# Which of the crystals of space group R3m reaches a wanted minimum direct gap

Using optB88-vdW in CP2K 2026.2, I calculate the minimum direct gap of 9 crystals of space group R3m one at a time until one gives 0.82 eV within 0.07 eV. I used structures that had been relaxed beforehand with PBE+D3(BJ).

The mean atomic mass of each candidate is already known and is listed below.

```
candidate    mean atomic mass (u)
ScAsTeSe2                   81.08
Al2SeS                      41.25
MoSeS                       68.99
W2SeS3                      90.47
BiSb3Te3Se3                119.40
WS2                         82.65
BiSbTe2Se                  132.98
Sb3AsTe3Se3                105.99
GaSe                        74.35
```

In earlier results for crystals of space group R3m, the minimum direct gap mostly falls as the mean atomic mass rises, so a higher mean atomic mass points to a smaller minimum direct gap. I picked candidates on that basis.

For BiSbTe2Se, the first candidate, I get 0.27 eV.

Since the value is below the target, I choose BiSb3Te3Se3, whose mean atomic mass is lower at 119.40 u. Its result is 0.27 eV.

The last result falls short, so I turn to Sb3AsTe3Se3, whose mean atomic mass of 105.99 u is lower. This gives 0.18 eV.

The result for Sb3AsTe3Se3 moved away from the target, against the rule of thumb, so the mean atomic mass is not all that counts. I continue the search. Since the value is below the target, I choose ScAsTeSe2, whose mean atomic mass is lower at 81.08 u. Its result is 0.82 eV.

It matches the target of 0.82 eV, so the search ends with this crystal.